Calculations with MACE-MPA-0+D3(BJ) in MACE, made for one candidate at a time, are to find which of 15 germanium-doped crystals has a substitution energy of 1.13 eV, within 0.20 eV. Previous calculations provide the distance to the site's neighbours for all candidates.

```
candidate  crystal structure                                                                defect  mean distance to neighbours (Å)
Al2GaInN4                I-4                                            Ge-doped, cell of 32 atoms                             1.90
ScTaSi2O8              I-4m2                                            Ge-doped, cell of 36 atoms                             1.74
MgZnAl4O8              F-43m                                            Ge-doped, cell of 28 atoms                             1.95
GaIn5S6                    –                                     Ge-doped, sheet, cell of 36 atoms                             2.41
GaN              zinc blende                                            Ge-doped, cell of 54 atoms                             1.89
B3AsP2                  Pmm2                                            Ge-doped, cell of 24 atoms                             2.25
AlCuO2                  R-3m  Ge-doped, +0.8% biaxial strain in the (0001) plane, cell of 28 atoms                             1.93
Sb2S3                   C2/m                                            Ge-doped, cell of 30 atoms                             2.43
Hf3Si3N8                  R3                                            Ge-doped, cell of 28 atoms                             2.14
In3P2N                    Pm                                            Ge-doped, cell of 24 atoms                             2.56
MgSiO3                  Imm2                                            Ge-doped, cell of 30 atoms                             1.89
Ca3SnO                 Pm-3m                                            Ge-doped, cell of 40 atoms                             3.36
Al4Te2SeS               P3m1                                            Ge-doped, cell of 32 atoms                             2.50
ScInN2                  R-3m  Ge-doped, +1.2% biaxial strain in the (0001) plane, cell of 28 atoms                             2.48
BiPO5                     Cc                                            Ge-doped, cell of 42 atoms                             2.35
```

For germanium-doped crystals, previous results indicate that the substitution energy is mostly lower where the distance to the site's neighbours is larger. The search uses this to select candidates.

1. First, Ge-doped Ca3SnO is calculated. Its substitution energy comes out as 0.39 eV.
2. The result is too low. The next candidate therefore has a smaller distance to the site's neighbours: Ge-doped In3P2N, at 2.56 Å, which gives 0.53 eV.
3. Since the value is too low, Ge-doped Sb2S3 is chosen next for its smaller distance to the site's neighbours of 2.43 Å. It yields 0.17 eV.
4. Contrary to the rule of thumb, the result for Ge-doped Sb2S3 moved away from the target. The distance to the site's neighbours does not settle the matter, so further candidates follow. To raise the value, a crystal with a smaller distance to the site's neighbours is needed. Ge-doped Hf3Si3N8, with 2.14 Å, gives 3.88 eV.
5. A linear estimate from the last two results places the target near a distance to the site's neighbours of 2.35 Å. The closest remaining candidate is Ge-doped BiPO5, at 2.35 Å, which yields 1.02 eV.

This crystal meets the target, and the search ends after five runs.